## A target band gap among crystals of three elements

The search looks among 11 crystals of three elements for one with a band gap of 4.71 eV, within 0.10 eV. Each candidate is calculated in turn with PBE0 in the unnamed plane-wave code. For each candidate, the volume per atom was calculated earlier. These values appear below.

| candidate | structure | volume per atom (Å³) |
|---|---|---|
| TaVO5 | P-1 | 11.133 |
| TiSnO4 | I-4m2 | 12.504 |
| Ga3AlAs4 | R3m | 22.883 |
| CdGeP2 | I-42d | 22.433 |
| Ti3SnO8 | C222 | 11.911 |
| TiSn3O8 | C222 | 13.014 |
| ZnPbP2 | I-42d | 23.890 |
| CuBSe2 | I-42d | 16.956 |
| W2SO5 | P4mm | 19.115 |
| ZnGeSb2 | I-42d | 28.556 |
| GaCuSe2 | I-42d | 22.117 |

Among crystals of three elements, a larger volume per atom mostly goes with a smaller band gap, according to earlier results. The search made use of this.

The search begins with GaCuSe2, which gives 2.02 eV. The result is below the target. So the next candidate has a smaller volume per atom: Ti3SnO8, at 11.911 Å³. It gives 4.81 eV. This is the crystal that was looked for. No further crystals were checked.